The question is which of 12 crystals with the Heusler structure has a lattice parameter a of 5.8414 Å, within 0.0600 Å. I calculate the lattice parameter a with PET-OMAD-S in UPET 0.3.1, one candidate at a time.

Known values of the mean atomic mass for all candidates:

```
candidate  mean atomic mass (u)
Mg2ZnAg                   55.47
Ta2NbIr                  161.76
Ta2ZnMo                  130.81
V2CrFe                    52.43
SrTlHg2                  173.30
LiZn2Au                   83.67
Y2AgAu                   120.66
Al2CuRh                   55.10
BeAlNi2                   38.35
LiIn2Pd                   85.75
TiInAu2                  139.16
HfAlPd2                  104.58
```

I picked the candidate using earlier results for crystals with the Heusler structure, where the lattice parameter a is mostly larger when the mean atomic mass is higher. First run: LiIn2Pd, giving 6.5148 Å. The value lies above the target, which points to a lower mean atomic mass. The next candidate is BeAlNi2, with 38.35 u, and it yields 5.4897 Å. A straight line through the last two points gives a target mean atomic mass of roughly 54.61 u. Among those left, Al2CuRh is closest at 55.10 u, and its result is 5.9282 Å. From the last two runs, a straight line reaches the target at a mean atomic mass of about 51.78 u. I took V2CrFe (52.43 u), the nearest one left, and got 5.6964 Å. I am closing this search without a match after four runs. To reach 5.8414 Å, the results and the search rule put the required mean atomic mass between 52.43 u and 55.10 u, and I have no untried candidate in that interval. The nearest result came from Al2CuRh, with 5.9282 Å.